The question here is which of 13 crystals that contain arsenic has an effective hole mass of 0.124 mₑ, within 0.010 mₑ. The effective hole mass is calculated with r2SCAN in VASP, one candidate at a time. The geometries used here come from an earlier relaxation with PBE.

Earlier calculations provide the band gap of each candidate, and we list these values here.

| candidate | band gap (eV) |
|---|---|
| Al8As3P5 (Pm) | 2.0 |
| Al6InAs6P (Imm2) | 1.6 |
| AlIn3As4 (P-43m) | 0.5 |
| CaBe2AsP (C2/m) | 0.9 |
| Al2In5As3P4 (R3m) | 0.7 |
| Al8AsP7 (R3m) | 1.6 |
| AlGaSbAs (Pm) | 0.4 |
| Al2Ga2InAs5 (Cm) | 1.0 |
| Al3AsP2 (Imm2) | 1.8 |
| Al3B3AsP5 (Pmm2) | 0.9 |
| AlGaSbAs (Cm) | 0.7 |
| NbSb2AsO10 (Amm2) | 1.7 |
| Ga6SbAsP4 (Cm) | 0.5 |

In earlier results for crystals that contain arsenic, the band gap and the effective hole mass mostly rise together, those with a larger band gap having a larger effective hole mass. We follow this trend in choosing. We begin with Al2In5As3P4, which gives 0.186 mₑ. This is too high, so we turn to a crystal with a smaller band gap: Ga6SbAsP4, with 0.5 eV. It gives 0.167 mₑ. Being above the target, this points to a smaller band gap, so we try AlGaSbAs (Pm) at 0.4 eV. It yields 0.118 mₑ. That settles the search: this crystal is the one that was looked for.